We determine the biaxial strain in the (001) plane at which the in-plane stress of YCrO4 (I4_1/a) reaches 4.676 GPa to within 0.500 GPa, using PBE calculations in Quantum ESPRESSO. The search is restricted to the discrete settings -2, -1, +1 and +2 %.

At -2 %, the first run returns -5.642 GPa.

The present value is too low. Because more stretching needs more tensile stress, the appropriate next setting is -1 %, and this yields -2.739 GPa.

A linear estimate from the two latest runs gives approximately +1.6 %. Running at the nearest available setting, +2 %, yields 4.875 GPa.

This value meets the target within the tolerance, and no further calculations are required.